# Target density of AlBSbAs (R3m) by varying the biaxial strain in the (0001) plane

Question: which biaxial strain in the (0001) plane gives AlBSbAs (R3m) a density of 4.60 g/cm³, to within 0.01 g/cm³? Runs with CP2K at the PBE+D3(BJ) level settle it. The calculations are limited to -0.75, 0, +0.75 and +1.5 %.

A first calculation at +1.5 % yields 4.55 g/cm³.

The current value is too low. Stretching a crystal usually lowers its density, so +0.75 % is the next choice, and it gives 4.60 g/cm³.

The target, 4.60 g/cm³, is met within tolerance, and the search ends.